Which of the crystals of two elements has the wanted effective hole mass

Among 16 crystals of two elements, one with an effective hole mass of 1.7 mₑ is sought, within 0.1 mₑ. The effective hole mass comes from rev-vdW-DF2 runs in VASP 6.6.1, one candidate after the other.

Each candidate's band gap is already known from earlier calculations, as listed below.

```
candidate  structure  band gap (eV)
HgTe          P3_221            0.4
GaTe            C2/m            0.7
MgCl2           R-3m            5.4
BN               R3m            4.0
SiGe            Pmm2            0.4
SnS             Cmcm            0.3
SI              Aea2            0.9
PbS             Cmcm            1.1
SiSe2           Ibam            1.4
TeBr2         rutile            0.6
Ge2O3           Cmcm            2.3
MgS        rock salt            2.8
SnSe2      CdI2 type            0.3
WS2              R3m            1.0
Bi2O3          Fd-3m            2.4
GeS             Cmcm            0.4
```

In earlier results for crystals of two elements, band gap and effective hole mass mostly rise together. A candidate with a larger band gap is therefore expected to have a larger effective hole mass.

Bi2O3 comes first. Its effective hole mass is 3.1 mₑ.

That is too high, so the next candidate has a smaller band gap: SnS, at 0.3 eV. It gives 0.1 mₑ.

A straight line through the last two results puts the target at a band gap of about 1.4 eV. SiSe2 comes nearest among those left, at 1.4 eV, and gives 1.2 mₑ.

The last two results, joined by a straight line, reach the target at a band gap of about 1.9 eV. Of those left, Ge2O3 (2.3 eV) is closest. It gives 1.7 mₑ.

This crystal meets the target of 1.7 mₑ, and the search ends after four runs.